Searching films with (10-11) faces for a chosen surface energy

Among 9 films with (10-11) faces, we look for a surface energy of 1.535 J/m² with a tolerance of 0.060 J/m². The surface energy of each candidate is calculated with PET-OMat-S in UPET, one at a time.

The following table gives the mean nearest-neighbour distance of the candidates, taken from earlier calculations.

```
candidate	crystal structure	film	mean nearest-neighbour distance (Å)
AgAu4(10-11)	R-3m	7.6 Å	2.8488
Bi(10-11)	R-3m	11.3 Å	3.1102
AlGaFe3(10-11)	R-3m	12.5 Å	2.4644
TiNiO3(10-11)	R-3	8.4 Å	1.8710
CoRh(10-11)	R-3m	9.0 Å	2.4898
FeSn(10-11)	P6/mmm	11.5 Å	2.5843
AgAu(10-11)	R-3m	5.0 Å	2.8098
NaIn2(10-11)	P6/mmm	11.1 Å	3.1070
NbCo6Ge6(10-11)	P6/mmm	11.2 Å	2.4223
```

Earlier results for films with (10-11) faces show that those with a larger mean nearest-neighbour distance mostly have a lower surface energy. This rule guides the choice of the next candidate.

Candidate 1 is CoRh(10-11), with a calculated surface energy of 2.098 J/m².

This is too high, so the next candidate should have a larger mean nearest-neighbour distance. We take AgAu(10-11), whose mean nearest-neighbour distance is 2.8098 Å. It gives 0.780 J/m².

Linear estimate from the last two results: mean nearest-neighbour distance about 2.6265 Å. The nearest remaining candidate, FeSn(10-11) at 2.5843 Å, gives 1.274 J/m².

The search stops after three runs without a result. According to the results so far and the guiding rule, the mean nearest-neighbour distance of the wanted crystal should lie between 2.4898 Å and 2.5843 Å. No candidate left untried lies within this interval. The closest value came from FeSn(10-11): 1.274 J/m².